### Going through crystals that contain titanium to hit a chosen band gap

Which of these 10 crystals that contain titanium has a band gap of 4.8 eV, within 0.2 eV? We find out by calculating band gap for one candidate after another with PBEsol+DMFT in w2dynamics 1.1.5 on the bands of Quantum ESPRESSO 7.5. The structures themselves were relaxed beforehand with HSE06. The DMFT results are for the paramagnetic state at 600 K. Here's the mean atomic mass of each candidate, which we already know:

| candidate | structure | mean atomic mass (u) |
|---|---|---|
| TiPtGe | half-Heusler | 105.2 |
| TiZn2SnO6 | R3 | 39.3 |
| SrSc2TiO6 | P4/mmm | 32.1 |
| Zr3TiO8 | I-42m | 37.5 |
| Ti4PdPt3Ge4 | P-43m | 97.8 |
| TiZnO3 | R3c | 32.2 |
| MgTiO3 | R-3 | 24.0 |
| TiNiGe | half-Heusler | 59.7 |
| TiO2 | Pbcn | 26.6 |
| TiGeN2O | Cc | 32.9 |

Earlier results for crystals that contain titanium show that those with a higher mean atomic mass mostly have a smaller band gap. We can use that to guide the choice.

First up is TiPtGe: 0.9 eV. Too low. Next is TiZn2SnO6, whose mean atomic mass is lower at 39.3 u, and it gives 4.0 eV. Since the result is below the target, we pick TiO2 with its lower mean atomic mass of 26.6 u. That gives 4.1 eV. This is too low. A crystal with a lower mean atomic mass is next. This is MgTiO3, with a mean atomic mass of 24.0 u. It gives 4.9 eV. That matches the target of 4.8 eV within the tolerance, so this crystal is the one we wanted.